The density of SiGe3 (R3m) is to be brought to 5.465 g/cm³, within 0.040 g/cm³, by a suitable choice of share of Si replaced by Sn. The calculations use LDA in CP2K. Runs are possible at 0, 33.3, 66.7 and 100 %, and not at any setting in between.

A first run is made at 33.3 %. It gives 5.162 g/cm³. The value is too low, but one run alone does not show the direction. A run at 66.7 % follows and gives 5.448 g/cm³. Since this falls within the tolerance, the search is complete after two runs.